The task is to determine the pressure that brings the density of Ce3ZrO8 (C2/m) to 7.519 g/cm³ ± 0.030 g/cm³, by calculations with r2SCAN in the unnamed plane-wave code. Only the settings 0, 5, 10 and 20 GPa can be computed.

The search begins at 0 GPa, which gives 6.926 g/cm³.

So far the result is too low. It is known that pressure raises the density. The search therefore moves to 5 GPa, which gives 7.089 g/cm³.

The last two runs, joined by a straight line, meet the target near 18.2 GPa. Of the available settings, 20 GPa is closest. It gives 7.516 g/cm³.

This is within the tolerance, and the search ends.